Which of 14 gold-doped crystals reaches a substitution energy of -1.1 eV? A deviation of up to 0.2 eV is accepted. The candidates are calculated one after the other, using PBEsol in VASP.

For each candidate, the distance to the site's neighbours was calculated earlier. The table below collects these values.

```
candidate  crystal structure                      defect  mean distance to neighbours (Å)
NbCo6Mo                P-6m2  Au-doped, cell of 24 atoms                            2.598
NaZnSb                P4/nmm  Au-doped, cell of 24 atoms                            2.822
Zr3Tl                  Pm-3n  Au-doped, cell of 32 atoms                            3.058
Ni                       fcc  Au-doped, cell of 27 atoms                            2.523
Rb2PtCl4              P4/mmm  Au-doped, cell of 28 atoms                            2.419
BeTeO4                   I-4  Au-doped, cell of 30 atoms                            2.069
InCu2Ag3               P-6m2  Au-doped, cell of 24 atoms                            2.883
CdHgSeS                  R3m  Au-doped, cell of 28 atoms                            2.516
ScZnInO4                 R3m  Au-doped, cell of 28 atoms                            2.215
Nb3Ir                  Pm-3n  Au-doped, cell of 32 atoms                            2.897
TiOs               CsCl type  Au-doped, cell of 32 atoms                            2.704
IrMo3                  Pm-3n  Au-doped, cell of 32 atoms                            2.791
AlPtMo6                 Pm-3  Au-doped, cell of 32 atoms                            2.791
ZnPdP4                    Pc  Au-doped, cell of 24 atoms                            2.586
```

Earlier results cover gold-doped crystals. Within this group, the substitution energy is mostly lower when the distance to the site's neighbours is larger. This trend guides the next choice.

Run 1: Au-doped TiOs. Result: 1.5 eV. The value lies above the target. So the next candidate should have a larger distance to the site's neighbours. Au-doped Zr3Tl is chosen, at 3.058 Å. Its result is -1.1 eV. This crystal is the one sought. The search ends after two runs.